## Biaxial strain in the (0001) plane needed for the target density of Y2CdP2Br2 (R3m)

The task is to find the biaxial strain in the (0001) plane giving Y2CdP2Br2 (R3m) a density of 3.99 g/cm³, to within 0.01 g/cm³. Runs are done with PBE in CP2K. The available settings are limited to -1.5, -0.75, 0, +0.75 and +1.5 %.

We start at 0 % and obtain 4.03 g/cm³.

The value so far is too high. Since stretching a crystal usually lowers its density, the next run used +0.75 %, which gave 3.99 g/cm³.

With 3.99 g/cm³ at +0.75 %, the target is met after two runs.